Calculations with PBE0@PBE in GPAW are used to determine the biaxial strain in the (10-10) plane at which the minimum direct gap of LuYAl2O6 (P-3m1) comes to 6.339 eV, within a tolerance of 0.020 eV. Before these calculations, the crystal structures had been relaxed with a different method, namely r2SCAN. For this question we are restricted to runs at -2, -1, 0, +1 and +2 %.

The first run, at 0 %, gives 6.517 eV.

Because the value exceeds the target and one point alone does not reveal the trend, we add a run at +2 %, which yields 6.352 eV. With this result inside the tolerance, the search stops, having taken two runs in total.